Which biaxial strain in the (100) plane brings the density of Zn3CdSe4 (Pmm2) to a set value?

You vary the biaxial strain in the (100) plane for Zn3CdSe4 (Pmm2) until its density comes to 5.39 g/cm³ within 0.02 g/cm³. The calculations run in LAMMPS with Stillinger-Weber. You can run the calculation only at 0, +1.2, +2.4 and +3.6 %.

The first run, at 0 %, gives 5.42 g/cm³.

So far the result is too high. We know that stretching a crystal usually lowers its density. This tells us which side to search, and the next run uses +2.4 %, which gives 5.27 g/cm³.

Since the results at 0 % and +2.4 % bracket the target, you try +1.2 %, which lies between them, and get 5.34 g/cm³.

The target of 5.39 g/cm³ lies between the results for 0 % and +1.2 %, which are neighbours among the available settings. Neither result falls within the tolerance, so the search ends without a match. The closest is 0 % with 5.42 g/cm³, and linear interpolation puts the target at about +0.5 %.

All runs from the steps above appear in the next table, in the order in which they were made.

```
strain (%)  density (g/cm³)
0                      5.42
2.4                    5.27
1.2                    5.34
```